Goal: find the biaxial strain in the (010) plane at which AlCo (C2/m) has a density of 5.743 g/cm³, within 0.010 g/cm³. We use PET-OMat-S calculations in UPET 0.3.1. Values are available at -2, -1, 0, +1 and +2 %. Other settings have no entries.

We start at 0 %. This gives 5.881 g/cm³.

The current value is too high. The next setting is +2 %, because stretching a crystal usually lowers its density. The result is 5.749 g/cm³.

The run at +2 % gives 5.749 g/cm³ and meets the target of 5.743 g/cm³. It took two runs in all.